This record follows a search through 10 crystals of space group I4/mmm that contain iridium for a basal-plane product of resistivity and mean free path of 5.21 ×10⁻¹⁶ Ω m², within 0.70 ×10⁻¹⁶ Ω m². Each candidate is calculated in turn with PBEsol, using VASP. Earlier calculations provide the volume per atom for all candidates. They are collected here.

| candidate | volume per atom (Å³) |
|---|---|
| Co4Ir | 11.19 |
| YIr2Si2 | 16.18 |
| BaIr2Bi2 | 25.49 |
| Cu3Ir | 12.17 |
| BaIr2B2 | 17.29 |
| LaIr2Si2 | 17.24 |
| LuIr2Si2 | 15.86 |
| TiIr3 | 14.16 |
| PtRhIr2 | 14.15 |
| BaIr2P2 | 19.43 |

For crystals of space group I4/mmm that contain iridium, earlier results suggest that a larger volume per atom usually comes with a larger basal-plane product of resistivity and mean free path, and the search follows this.

We start with Cu3Ir. Its basal-plane product of resistivity and mean free path is 10.42 ×10⁻¹⁶ Ω m².

The result lies above the target, so the search moves to a smaller volume per atom. Co4Ir, at 11.19 Å³, gives 4.99 ×10⁻¹⁶ Ω m².

This is the crystal we were looking for, and the search ends here.